**Searching among films that contain hafnium for a prescribed ionisation energy**

Among 13 films that contain hafnium, a crystal with an ionisation energy of 5.515 eV within 0.100 eV is sought. The candidates are calculated one after another with r2SCAN in the unnamed plane-wave code. For each candidate, the band gap obtained in earlier calculations is given in the table below.

\begin{tabular}{lrrr}
\hline
candidate & crystal structure & film & band gap (eV) \\
\hline
HfCu2Se3(110) & C2/m & 11.2 Å & 1.02 \\
HfSi4C5(100) & I-4 & 7.1 Å & 0.15 \\
SrHfO3(001) & Pnma & 8.6 Å & 4.08 \\
K4HfCS6(010) & Imm2 & 5.7 Å & 2.19 \\
HfO2(100) & P4\_2/nmc & 19.5 Å & 4.32 \\
ZrHfO4(001) & P-42\_1m & 12.9 Å & 4.15 \\
HfVO4(010) & Cmmm & 6.6 Å & 0.15 \\
HfSe2(001) & P2\_1/c & 6.6 Å & 1.72 \\
Zr3HfO8(010) & Immm & 6.9 Å & 4.39 \\
HfGeO4(100) & Cmmm & 9.9 Å & 1.23 \\
HfTiNi2Sn2(110) & Pmn2\_1 & 3.8 Å & 0.22 \\
ScHfTaO6(100) & P4\_2nm & 9.6 Å & 4.16 \\
Y2Hf2O7(010) & C2/m & 4.7 Å & 3.72 \\
\hline
\end{tabular}

The choice of candidates was guided by earlier results for films that contain hafnium, according to which those with a larger band gap mostly show a higher ionisation energy.

The first candidate is Zr3HfO8(010), for which an ionisation energy of 7.659 eV is obtained. To lower the result, a crystal with a smaller band gap is selected: HfSe2(001) (1.72 eV). Its calculation yields 6.434 eV. The result lies above the target. Accordingly, HfTiNi2Sn2(110), whose band gap of 0.22 eV is smaller, is calculated next and gives 4.333 eV. From a straight line through the last two points, the target is expected near a band gap of 1.06 eV. Among those remaining, HfCu2Se3(110) (1.02 eV) is nearest, and its calculation gives 5.468 eV. The target of 5.515 eV is reached within the tolerance, and the search was completed after four runs with this crystal.